**NbMnP2 (P-3m1): adjusting pressure to reach a set density**

Runs with AM05 in VASP search for the pressure that brings the density of NbMnP2 (P-3m1) to 6.40 g/cm³, within 0.01 g/cm³. Runs are possible only at 0, 1.5, 3 and 4.5 GPa.

The first run, at 4.5 GPa, gives 6.50 g/cm³. Because pressure raises the density, a value that is too high calls for a move toward 3 GPa. There the result is 6.45 g/cm³. A straight line through the last two runs reaches the target near 1.5 GPa. The nearest available setting is 1.5 GPa, which gives 6.40 g/cm³. Here the search ends, since the result is within the tolerance.